The question is at which biaxial strain in the (001) plane the density of FePt (P4/mmm) reaches 15.58 g/cm³, within 0.01 g/cm³. Calculations with MEAM in LAMMPS answer it. The set of accessible settings is limited to -0.8, 0, +0.8 and +1.6 %.

At 0 %, the first run gives 15.62 g/cm³. The last result was too high. It follows from physics that stretching a crystal usually lowers its density. The search accordingly proceeds to +0.8 %. The run gives 15.58 g/cm³. This matches the target of 15.58 g/cm³ closely enough. The search ends.